A density of 4.9 g/cm³, within 0.5 g/cm³, is sought among 14 crystals of space group P4/mmm. Candidates are calculated one after another with PBEsol+D3(BJ) in GPAW 26.7.0. The mean atomic mass of each candidate is already known. It is listed below.

```
candidate  mean atomic mass (u)
CuO                        39.8
AlNi                       42.8
NbRu                       97.0
FeSi2                      37.3
Al2Cu                      39.2
NbRh                       97.9
CuAu                      130.3
MgCdS2                     50.2
TaRu                      141.0
Al3Cu                      36.1
CuCl2                      44.8
ZrTiN2                     41.8
NiPt                      126.9
Ta2CN                      97.0
```

The search was guided by earlier results for crystals of space group P4/mmm. In these, the density is mostly higher where the mean atomic mass is higher. The first candidate is Ta2CN. Its density is 15.3 g/cm³. This is too high. A crystal with a lower mean atomic mass is next. This is Al3Cu, with a mean atomic mass of 36.1 u. It gives 4.2 g/cm³. The last two results define a straight line. It reaches the target near a mean atomic mass of 39.9 u. CuO, with 39.8 u, is closest. It yields 6.2 g/cm³. The result is above the target. So the next candidate has a lower mean atomic mass: FeSi2, at 37.3 u. It gives 5.2 g/cm³. This is the crystal that was looked for. No further crystals were checked.